We search 11 crystals that contain caesium for a mean nearest-neighbour distance of 1.8236 Å, within 0.0500 Å, calculating one candidate at a time with PBE in GPAW. The table below gives the known mean atomic mass of every candidate.

<table>
<tr><th>candidate</th><th>structure</th><th>mean atomic mass (u)</th></tr>
<tr><td>Cs2Se5</td><td>P2_12_12_1</td><td>94.38</td></tr>
<tr><td>CsAgF3</td><td>I4/mcm</td><td>59.55</td></tr>
<tr><td>CsSnI2Cl</td><td>P4/mmm</td><td>108.17</td></tr>
<tr><td>CsZr2P2</td><td>I4/mmm</td><td>75.46</td></tr>
<tr><td>CsSnBr3</td><td>cubic perovskite</td><td>98.27</td></tr>
<tr><td>Cs2CdHgCl6</td><td>Fm-3m</td><td>79.15</td></tr>
<tr><td>CsSn4As3</td><td>P4/mmm</td><td>104.06</td></tr>
<tr><td>Cs3Sb</td><td>Fm-3m</td><td>130.12</td></tr>
<tr><td>CsKAu2</td><td>P4/mmm</td><td>141.49</td></tr>
<tr><td>CsRbCl2O6</td><td>R3m</td><td>38.53</td></tr>
<tr><td>CsSnI3</td><td>Pnma</td><td>126.46</td></tr>
</table>

Previous work on crystals that contain caesium shows that their mean atomic masses and mean nearest-neighbour distances mostly increase together, which guides the selection.

Starting with CsSnBr3, we obtain a mean nearest-neighbour distance of 3.1847 Å.

Since the value exceeds the target, CsRbCl2O6 follows, with a lower mean atomic mass of 38.53 u. It yields 1.8466 Å.

With a value this close to the target of 1.8236 Å, this crystal is the answer, found after two runs.